Which of 9 crystals of space group R3 has a volume per atom of 11.72 Å³, within 0.50 Å³? We calculate the volume per atom for one candidate at a time with PET-MAD-S 1.6+D3(BJ) in UPET.

The mean atomic mass needs no new calculation. The values for all candidates are these:

```
candidate   mean atomic mass (u)
NaLiTiMoO6                    27
Si3Ge3N8                      30
KV2HO6                        24
GaIn3O6                       51
Ca2ZrHfS6                     54
SiBPN4                        18
ScSbI6                       116
ZnCd5S6                       68
Li2BiSbO6                     44
```

For crystals of space group R3, earlier results suggest that the volume per atom is mostly larger where the mean atomic mass is higher. We let this guide the search.

1. Starting with NaLiTiMoO6, we get 10.70 Å³.
2. Too low, so we move to a higher mean atomic mass and try Si3Ge3N8 (30 u). Its result is 10.28 Å³.
3. The result for Si3Ge3N8 moved away from the target, against the rule of thumb, so the mean atomic mass is not all that counts. We carry on with the search. To bring the result up, we choose GaIn3O6, whose mean atomic mass is higher at 51 u. The calculation gives 11.78 Å³.

This crystal meets the target of 11.72 Å³ within the tolerance, which ends the search after three runs.